One of 10 crystals that contain indium is to be identified whose band gap comes to 1.384 eV, within 0.030 eV. The candidates are calculated in turn with r2SCAN+D4 in VASP. Before these calculations, the structures were relaxed with r2SCAN. The mean atomic mass of each candidate is already known and is listed in the following table.

```
candidate	structure	mean atomic mass (u)
In2BSb3	Imm2	101.0
Ga2In3As5	Imm2	85.9
In5AuSe8	F-43m	100.2
GaIn5P6	P3m1	69.1
AlInAs2	P-3m1	72.9
AlInCu2O4	P2/m	41.6
In3Ag2	P-3m1	112.0
In4B2As3P3	Cm	66.5
Ga3In5Sb5P3	Pm	92.8
AlGaIn8Sb10	Cm	111.6
```

In earlier results for crystals that contain indium, the mean atomic mass and the band gap mostly move in opposite directions, a higher mean atomic mass corresponding to a smaller band gap. This trend directs the search. The search begins with Ga3In5Sb5P3. Its band gap is 0.000 eV. Too low a result calls for a lower mean atomic mass. The candidate AlInCu2O4, at 41.6 u, gives 1.400 eV. The crystal thus meets the target of 1.384 eV, and no further candidate is examined.